Which of 10 crystals that contain phosphorus has a minimum direct gap of 0.503 eV, within 0.080 eV? To find out, we calculate the minimum direct gap with SCAN in VASP 6.6.1 for one candidate after another. Before these calculations, all structures had been relaxed with PBE.

For all candidates the mean atomic mass is already known. It is listed here.

| candidate | structure | mean atomic mass (u) |
|---|---|---|
| CaGa2P2 | R-3m | 48.29 |
| Cd2P3Cl | C2/c | 58.87 |
| GaInAsP | R3m | 72.61 |
| K5SrCaP3 | I-4m2 | 41.61 |
| MgGeP2 | I-42d | 39.72 |
| GaIn3As2P2 | Cm | 78.25 |
| Si5P6O25 | R-3 | 20.17 |
| Al4GaP5 | R3m | 33.25 |
| Al5GaSb4AsP | Pm | 66.46 |
| Al2In4AsP5 | Pm | 61.92 |

We rely on a trend seen in earlier results for crystals that contain phosphorus. Those with a higher mean atomic mass mostly have a smaller minimum direct gap.

The search begins with Cd2P3Cl, and the result is 1.876 eV.

The result lies above the target, so the search moves to a higher mean atomic mass. GaInAsP, at 72.61 u, gives 0.346 eV.

A straight line through the last two results puts the target at a mean atomic mass of about 71.20 u. Of the remaining candidates, Al5GaSb4AsP comes nearest (66.46 u), and it gives 0.698 eV.

No candidate was found. Going by the results collected and the rule used to choose candidates, a crystal that meets the target would have a mean atomic mass between 66.46 u and 72.61 u. None of the candidates still untried falls there. The best result, 0.346 eV, belongs to GaInAsP.